Which of the crystals of space group C2/m has the wanted longitudinal speed of sound

Problem: find a crystal among 11 crystals of space group C2/m with a longitudinal speed of sound of 5.869 km/s, within 0.200 km/s. Method: calculate the longitudinal speed of sound with MACE-MPA-0 in MACE 0.3.16, candidate by candidate.

Below, each candidate is listed with its mean atomic mass, which is known beforehand.

| candidate | mean atomic mass (u) |
|---|---|
| Sc2InCu3O6 | 40.9 |
| Al4GeO8 | 23.7 |
| Pb5SeS4 | 124.3 |
| Ca2LaTaO6 | 49.6 |
| HfSiSn2O8 | 47.7 |
| GaIn2Cu3O6 | 48.8 |
| Ta6WC7 | 96.7 |
| Li3AlGa2O6 | 23.6 |
| NiPtW2 | 155.4 |
| MnZnTe2 | 93.9 |
| Ba2TaBiO6 | 76.1 |

Among crystals of space group C2/m, a higher mean atomic mass mostly goes with a lower longitudinal speed of sound, according to earlier results. We use this to choose the next candidate.

Our first choice is Li3AlGa2O6, and its longitudinal speed of sound is 7.582 km/s. Since the value is too high, we choose Ba2TaBiO6, whose mean atomic mass is higher, at 76.1 u. Its result is 4.863 km/s. The linear estimate from the last two results is a mean atomic mass of about 56.7 u. Of the crystals left, Ca2LaTaO6, at 49.6 u, is nearest, and it gives 5.879 km/s. Since this result lies within the tolerance, this crystal is the one sought.